It was to be found which of 8 crystals that contain lead reaches a Fermi velocity of 4.231 ×10⁵ m/s, within 0.200 ×10⁵ m/s. For this, the candidates were calculated one at a time with TPSS, using VASP. Before these calculations, the structures were relaxed with PBE.

The candidates are listed below together with their mean atomic mass, known from before.

```
candidate  structure  mean atomic mass (u)
SnPb           I-4m2                   163
SiSn2Pb          R3m                   118
PbBi         WC type                   208
SiGe2Pb         P3m1                    95
PbBi            R-3m                   208
GeSnPbC         Pmm2                   103
PbBi       CsCl type                   208
GePb           I-4m2                   140
```

Among crystals that contain lead, earlier results indicate that the Fermi velocity is mostly higher where the mean atomic mass is higher. This served as a guide in the search. First, PbBi (CsCl type) was calculated, with a result of 11.200 ×10⁵ m/s. The result exceeded the target, and GeSnPbC, whose mean atomic mass was 103 u, was chosen for its lower mean atomic mass. It gave 6.169 ×10⁵ m/s. Too high a result was obtained, and the next candidate, SiGe2Pb, was picked for its lower mean atomic mass of 95 u. Its result is 4.305 ×10⁵ m/s. The tolerance is met, so this is the crystal that was being looked for.